Using PBE in CP2K, we calculated the minimum optical phonon frequency of one candidate at a time, looking among 12 crystals of two elements for a value of 324.1 cm⁻¹ within 10.0 cm⁻¹.

Each candidate's bulk modulus had been calculated earlier. The values were as follows.

\begin{tabular}{lr}
\hline
candidate & bulk modulus (GPa) \\
\hline
Ge3Pb (P-6m2) & 45.01 \\
SiC (Imm2) & 181.95 \\
ScN (P6\_3/mmc) & 161.27 \\
Co2P (antifluorite) & 225.08 \\
NbGe2 (I4/mmm) & 135.04 \\
HfO2 (rutile) & 216.60 \\
SrHf7 (Pmm2) & 80.85 \\
ZrZn3 (Cu3Au type) & 93.81 \\
Ru3Sb (Pmmn) & 223.55 \\
Ge7C (P3m1) & 68.56 \\
YAl2 (cubic Laves) & 79.36 \\
TaP (WC type) & 202.75 \\
\hline
\end{tabular}

The choice was guided by earlier results for crystals of two elements: among them, a higher bulk modulus mostly came with a higher minimum optical phonon frequency. The search started with YAl2. Its minimum optical phonon frequency was 157.9 cm⁻¹. The value lay below the target, so the search moved to a higher bulk modulus. For SiC, with 181.95 GPa, the calculation gave 313.4 cm⁻¹. From the last two results, a linear estimate gave a bulk modulus of about 189.01 GPa. Of those not yet calculated, TaP was nearest at 202.75 GPa. It gave 329.2 cm⁻¹. The value was close enough to 324.1 cm⁻¹, and the search stopped with this crystal.